Among 9 crystals with the half-Heusler structure, a crystal with a maximum zone-centre phonon frequency without LO shift of 177.90 cm⁻¹, within 4.00 cm⁻¹, is sought. Calculations with PBEsol in VASP are carried out for one candidate after another.

For each candidate, the volume per atom had already been calculated. These values are collected in the table below.

| candidate | volume per atom (Å³) |
|---|---|
| HfWSi | 19.1 |
| NbRuP | 16.1 |
| HfRhBi | 21.2 |
| LuZnSn | 22.2 |
| NbFeAs | 14.9 |
| HfRhSb | 20.1 |
| CeSeO | 20.1 |
| HfRhAs | 18.0 |
| LiAgO | 12.5 |

A trend known from earlier results for crystals with the half-Heusler structure was used: a larger volume per atom mostly goes with a lower maximum zone-centre phonon frequency without LO shift.

The calculation for the first candidate, HfRhAs, yields 215.71 cm⁻¹. The last value lies above the target. Moving to a larger volume per atom, HfRhBi (21.2 Å³) is calculated, and 188.57 cm⁻¹ is obtained. A crystal with a larger volume per atom is required, as the last value is too high. LuZnSn, whose volume per atom is 22.2 Å³, yields 180.55 cm⁻¹. The target of 177.90 cm⁻¹ is matched within the tolerance by this crystal, and the search was closed after three runs.